Si3GeO8 (C2/m): adjusting biaxial strain in the (100) plane to reach a prescribed effective electron mass

At what biaxial strain in the (100) plane does Si3GeO8 (C2/m) attain an effective electron mass of 0.483 mₑ, to within 0.006 mₑ? Calculations with PBE in SIESTA 5.4.2 are used to answer this. Within this study, a crystal can be evaluated at -3, -1.5, 0, +1.5 and +3 % only.

A first calculation is made at +3 % and returns 0.387 mₑ. The first run lay at the limit of the available settings, and its value is too low. Of the settings left, +1.5 % is taken next. The result is 0.422 mₑ. Drawing a straight line through the two most recent points, one expects the target at roughly −1.1 %. The run at −1.5 %, the nearest available setting, gives 0.483 mₑ. The result lies within the tolerance, so the search is concluded.

The complete set of runs, arranged in the order in which they were made, is given in the table below.

| strain (%) | electron mass (mₑ) |
|---|---|
| 3 | 0.387 |
| 1.5 | 0.422 |
| −1.5 | 0.483 |